Finding a target minimum direct gap among crystals of space group P3m1 that contain sulfur

Calculations with TASK in GPAW 26.7.0 are used to identify which of 12 crystals of space group P3m1 that contain sulfur reaches a minimum direct gap of 1.333 eV, within 0.100 eV, by taking the candidates one at a time. Before these calculations, the crystal structures had been relaxed with a different method, namely PBEsol. We already have the mean atomic mass for all candidates, and it is listed below.

| candidate | mean atomic mass (u) |
|---|---|
| MgCdSeS | 61.94 |
| Pb6Te2SeS3 | 139.46 |
| MgZn2S3 | 41.87 |
| Cd2Hg2SeS3 | 100.14 |
| Cd6Te2SeS3 | 92.07 |
| Cd2SeS | 83.96 |
| Cd4TeSe2S | 95.91 |
| Zn2SeS | 60.45 |
| ZnHgS2 | 82.52 |
| Hg2SeS | 128.05 |
| Zn2Cd2SeS3 | 66.34 |
| Pb2SeS | 131.36 |

For crystals of space group P3m1 that contain sulfur, earlier results suggest that the mean atomic mass and the minimum direct gap tend to move in opposite directions: a higher mean atomic mass mostly comes with a smaller minimum direct gap. This guides the choice of candidates.

Our first calculation is for Cd2Hg2SeS3, and it returns a minimum direct gap of 0.897 eV.

Because the last value is too low, the next candidate should have a lower mean atomic mass. Cd6Te2SeS3, at 92.07 u, is chosen and yields 1.275 eV.

With that, the search is over, since this crystal matches the target within the tolerance after two runs.